Calculations with r2SCAN in GPAW 26.7.0 were run one candidate at a time to find which of 17 crystals of space group Cmcm had a band gap of 2.087 eV, within 0.300 eV.

For each candidate, the formation energy was available from previous calculations. These values are listed here.

```
candidate  formation energy (eV/atom)
NaMgF3                          -3.47
NaNbO3                          -2.75
SrPb                            -0.75
CaSi                            -0.60
TaNbO5                          -2.83
MgTi2O5                         -3.26
CsRbPt3S4                       -0.89
PtWSi                            0.09
Sr2AuC                           0.12
CsCu2Cl3                        -1.17
FeCo3Ge                         -0.16
NaBF4                           -3.16
AgCl                            -0.60
NaPF4                           -2.52
Al2Ga                            0.07
Re3C                             0.12
KTaO3                           -2.65
```

We used a trend seen in earlier results for crystals of space group Cmcm: a higher formation energy mostly went with a smaller band gap. First, Al2Ga was calculated, giving a band gap of 0.000 eV. With the result too low, we chose CsRbPt3S4, whose formation energy of -0.89 eV/atom was lower. Its calculation gave 1.738 eV. The last two results, joined by a straight line, suggested a formation energy of about -1.08 eV/atom. The next run was therefore for CsCu2Cl3, at -1.17 eV/atom, and gave 2.304 eV. With this result close enough to 2.087 eV, the search among the crystals was complete.